The aim is to find the biaxial strain in the (001) plane at which CaMgAsI (Pmm2) reaches a mean nearest-neighbour distance of 2.727 Å, to within 0.001 Å. We use PBEsol calculations, run in VASP 6.6.1. We can only run the calculation at 0, +1, +2 and +3 %.

The first run, at 0 %, gives 2.719 Å. So far the result is too low. We know that stretching a crystal usually moves its atoms apart, and that points the search toward +1 %. The run with +1 % gave 2.727 Å. This meets the target of 2.727 Å within the tolerance, so no further runs are needed.